Finding the pressure that gives SrWO4 (I4_1/a) a chosen lattice parameter c

Using PBE in the unnamed code, we search for the pressure at which the lattice parameter c of SrWO4 (I4_1/a) comes to 11.849 Å, allowing a deviation of 0.030 Å. Our calculations admit no settings other than 0, 2, 4, 6 and 8 GPa.

We start the search at 0 GPa, which gives 12.133 Å.

The value so far is too high. Since pressure usually shortens the lattice parameters, the next run moves to 4 GPa, which gives 11.844 Å.

The value falls within the tolerance, which concludes the search.